The question was at which biaxial strain in the (100) plane the in-plane stress of V5SiB2 (I4/mcm) reaches 3.77 GPa, within 0.90 GPa. We answered it with PBEsol calculations in Quantum ESPRESSO 7.5. Calculations could be set up at -1.6, -0.8, +0.8 and +1.6 % and at no other settings.

The first run, at -1.6 %, gave -9.31 GPa. Because more stretching needs more tensile stress and the last result was too low, the next setting followed directly: -0.8 %. Its run gave -4.48 GPa.

The last two runs, joined by a straight line, pointed to about +0.57 %. The next run was at +0.8 %, the nearest available setting, and gave 4.20 GPa. The value was within the tolerance, so we stopped after three runs.